The target was a mean nearest-neighbour distance of 2.7557 Å, within 0.0200 Å, among 8 crystals that contain barium. Each candidate was calculated separately with PET-OMat-S in UPET. For all candidates, the mean atomic mass had been known in advance:

\begin{tabular}{lr}
\hline
candidate & mean atomic mass (u) \\
\hline
Ba3Cu2As4 (C2/m) & 93.2 \\
BaPdS3 (P6\_3/mmc) & 68.0 \\
Ba2AlAsSe6 (P4/mmm) & 85.0 \\
Ba2ZrSnO6 (P4/mmm) & 58.1 \\
BaAg2O2 (I4\_1/amd) & 77.0 \\
BaSnF6 (R-3) & 46.3 \\
Ba3WS6 (Fm-3m) & 78.8 \\
Ba2Pd4Bi3P (P4mm) & 135.8 \\
\hline
\end{tabular}

Since earlier results for crystals that contain barium had mostly paired a higher mean atomic mass with a larger mean nearest-neighbour distance, this relation was used to pick the next candidate. Ba3WS6 was calculated first and gave 2.7019 Å. A result that low called for a higher mean atomic mass. The next candidate, Ba2AlAsSe6, with a mean atomic mass of 85.0 u, gave 2.7683 Å. This was the crystal that had been looked for, and the search ended.